Calculations with EAM in LAMMPS are used to search 14 crystals that contain gold. The target is a Debye temperature of 262.78 K, with a tolerance of 4.00 K. One candidate is calculated at a time. For each candidate, the mean nearest-neighbour distance has already been calculated. We collect these values here.

```
candidate   structure  mean nearest-neighbour distance (Å)
AuPt          WC type                                2.811
Co3Au      Cu3Au type                                2.613
AgAu3Pd4         C2/m                                2.792
Ni3Au            Pmmm                                2.532
ZrAu7Pt          Imm2                                2.870
Ag6Au7           R-3m                                2.744
AgAu3Pd2         C2/m                                2.821
Cu2AgAu        I4/mmm                                2.703
Au8Pt          I4/mmm                                2.849
CuAu           P4/mmm                                2.708
Au7Pd           Fm-3m                                2.868
NiCu2Au          P2/m                                2.603
Cu6Au            R-3m                                2.567
FeAu7           Fm-3m                                2.841
```

Earlier results suggest a rule that holds for crystals that contain gold. Where the mean nearest-neighbour distance is larger, the Debye temperature is mostly lower. We follow this rule in choosing candidates. We begin with ZrAu7Pt. The result is 139.56 K. This is too low. The next candidate should have a smaller mean nearest-neighbour distance. We take Ni3Au, with a mean nearest-neighbour distance of 2.532 Å. It gives 265.45 K. The search is complete after two runs. This is the crystal sought.